Among 10 crystals that contain zinc, one with a formation energy of −0.423 eV/atom is sought. The tolerance is 0.090 eV/atom. Calculations run one by one with MACE and MACE-MPA-0. The table below lists one value per candidate. That value is the mean nearest-neighbour distance, taken from earlier calculations.

| candidate | mean nearest-neighbour distance (Å) |
|---|---|
| YbZnS2 (R-3m) | 2.65 |
| Mg4ZnS5 (C2/m) | 2.59 |
| Mg4ZnO5 (Immm) | 2.12 |
| MgZnGe2Sb4 (I-4) | 2.70 |
| Mg2Zn3CdS6 (P31m) | 2.39 |
| ZnBe10CdO12 (P1) | 1.68 |
| ZnCd2HgTe4 (Pm) | 2.79 |
| MgZn2O3 (Cmc2_1) | 1.99 |
| Sc2ZnO4 (R3m) | 2.05 |
| Hf2ZnCuO6 (R3) | 2.05 |

Among crystals that contain zinc, a larger mean nearest-neighbour distance mostly goes with a higher formation energy. This rule comes from earlier results. It is used to pick the next candidate. For Mg2Zn3CdS6, the first candidate, the formation energy is −0.973 eV/atom. The value is too low. The search moves to a larger mean nearest-neighbour distance. For YbZnS2, with 2.65 Å, the result is −1.297 eV/atom. The step to YbZnS2 went the wrong way. The rule of thumb does not always hold. The mean nearest-neighbour distance is one factor among others. A result that is too low calls for a larger mean nearest-neighbour distance. The candidate ZnCd2HgTe4 has 2.79 Å. It yields −0.409 eV/atom. This is the crystal sought. The search stops after three runs.